To find the biaxial strain in the (0001) plane at which the volume per atom of GaInAs2 (P3m1) comes to 24.83 Å³ (within 0.06 Å³), I ran PBEsol calculations in the unnamed code. As for the grid, it covers -1.6, -0.8, 0, +0.8 and +1.6 % and nothing in between, since no other settings could be run.

I began at +0.8 % and got 25.73 Å³. Given that stretching a crystal usually gives it more volume and that the result is too high, 0 % is next. That run returned 25.42 Å³. From a linear estimate through the last two runs, the target should be near -1.52 %. The closest available setting, -1.6 %, gives 24.80 Å³. Close enough: the result is within tolerance, and three runs were needed in total.